**The strain along [110] under uniaxial stress at which SrTi2PbO6 (P4mm) reaches a chosen mean nearest-neighbour distance**

Using rVV10 in VASP 6.6.1, we calculate the mean nearest-neighbour distance of SrTi2PbO6 (P4mm) at several values of the strain along [110] under uniaxial stress until it reaches 2.088 Å, within 0.002 Å. Calculations are available only at -1.5, 0, +1.5 and +3 %, so the answer has to be chosen from among these settings.

The first run, at 0 %, gives 2.079 Å. The result up to now is too low. It is known that stretching a crystal usually moves its atoms apart, so the setting should be changed in that sense, and we therefore try +3 %, obtaining 2.101 Å. A straight line through the last two runs reaches the target at about +1.2 %. The nearest available setting is +1.5 %, which gives 2.089 Å. With this result inside the tolerance, the search is finished.